Target: a band gap of 1.141 eV ± 0.009 eV for InBr (Cmcm). Runs with PBE in FLEUR MaX-R8.1 vary the strain along [100] under uniaxial stress until the target is met. Structure relaxation precedes these calculations and uses rev-vdW-DF2. Runs are possible only at -2, -1, 0, +1 and +2 %.

The first run, at 0 %, gives 1.062 eV. The value lies below the target, and a single point gives no direction. We therefore try +2 % and get 0.972 eV. A linear estimate places the target at about -1.8 %. Since -2 % is the nearest available setting, the next run uses it and gives 1.143 eV. The result is close enough to the target of 1.141 eV. The search stops here.